At which pressure does the volume per atom of Nb6PbS16 (Amm2) reach 22.9 Å³, within 0.1 Å³? We answered this with calculations using PET-OMat-S in UPET 0.3.1. Calculations are available only at 0, 1, 2 and 4 GPa, so the answer is limited to these settings.

A first calculation at 4 GPa yields 21.7 Å³.
The value so far is too low, and since pressure lowers the volume per atom, the next run moved to 1 GPa, which gave 22.9 Å³.
The result falls within the tolerance, so no further runs are needed. In total the search took two runs.